This section looks for one among 13 crystals of four elements with a maximum zone-centre phonon frequency without LO shift of 203.86 cm⁻¹, within 20.00 cm⁻¹. Candidates are calculated one at a time with PBE in VASP.

Below, the mean nearest-neighbour distance of each candidate is given. All values stem from earlier calculations.

```
candidate,structure,mean nearest-neighbour distance (Å)
Sr2HfGeO6,Fm-3m,2.1145
LuYAl2O6,R32,1.9639
TiPbTeO2,P4/mmm,2.3780
Zn2CdHg2S5,Imm2,2.4404
CsRbSiF6,F-43m,2.0461
NaBiSeS,R3m,2.9127
HgPb2TeO6,Fm-3m,2.1893
MgAlGaO4,R3m,1.9460
Y2ZrCdO6,P2_1/c,2.1584
Mg2CdHgSe4,Pmm2,2.6229
Cs3KAg2As2,Pm,3.1278
TiAlCoNi,P4mm,2.5292
Al3BP2N2,Pm,1.8727
```

Earlier results for crystals of four elements show that those with a larger mean nearest-neighbour distance mostly have a lower maximum zone-centre phonon frequency without LO shift. This guides the choice.

1. MgAlGaO4 is the first candidate. Its maximum zone-centre phonon frequency without LO shift is 684.52 cm⁻¹.
2. Since this is too high, Mg2CdHgSe4 is chosen next. Its mean nearest-neighbour distance, 2.6229 Å, is larger. It gives 269.41 cm⁻¹.
3. This is too high. So the next candidate should have a larger mean nearest-neighbour distance. It is NaBiSeS, with a mean nearest-neighbour distance of 2.9127 Å. It gives 215.76 cm⁻¹.

That matches the target. No further crystal needs to be checked.